For InSbAsP (Pmm2), the aim is a volume per atom of 22.593 Å³ within 0.040 Å³. The biaxial strain in the (010) plane is varied, and each setting is calculated with PET-OMAD-S in UPET. The available settings for this search are -1.5, -0.75, 0, +0.75 and +1.5 %, so the answer has to be taken from these alone.

Starting at 0 %, we obtain 22.236 Å³. Because stretching a crystal usually gives it more volume, a result that is too low tells us which side of the range to try next. We therefore choose +1.5 % and obtain 22.722 Å³.

A straight line through the last two runs reaches the target at about +1.10 %. The nearest available setting is +0.75 %, which gives 22.498 Å³. Between +0.75 % and +1.5 % the result passes the target of 22.593 Å³, but neither of these neighbouring settings lands within the tolerance. The best available result is 22.498 Å³, from +0.75 %. Linear interpolation places the target at roughly +1.07 %.